# How we set the lattice parameter c of Nb2SnO6 (P-3m1) by changing the pressure

The question was at which pressure the lattice parameter c of Nb2SnO6 (P-3m1) would reach 8.800 Å, within 0.009 Å, and we answered it with PBEsol calculations in Quantum ESPRESSO. Only the settings 0, 2, 4 and 6 GPa are admissible for the calculations.

The first run, at 0 GPa, gave 8.979 Å. At this point the value was too high. We knew that pressure usually shortens the lattice parameters, so we moved to 2 GPa, which gave 8.916 Å.

Going by a straight line through the two latest results, the target sat at roughly 5.7 GPa. The closest setting on offer was 6 GPa, which came out at 8.795 Å. This result was close enough to the target of 8.800 Å, and the search ended after three runs.